At what pressure does GaInS2 (P-6m2) reach a lattice parameter c of 15.40 Å, to within 0.02 Å? Calculations with PBEsol+D3 in GPAW 26.7.0 can settle this. The choice is limited to 0, 0.5, 1, 1.5 and 2 GPa, so any answer has to be one of those.

The first run, at 0.5 GPa, gives 15.46 Å.

The value so far is too high. Since pressure usually shortens the lattice parameters, the next setting to try is 1 GPa, and that gives 15.37 Å.

Neither 0.5 GPa nor 1 GPa is within the tolerance, although the target of 15.40 Å sits between their results and no setting lies between them. The closest result belongs to 1 GPa: 15.37 Å. A linear estimate places the target at about 0.83 GPa.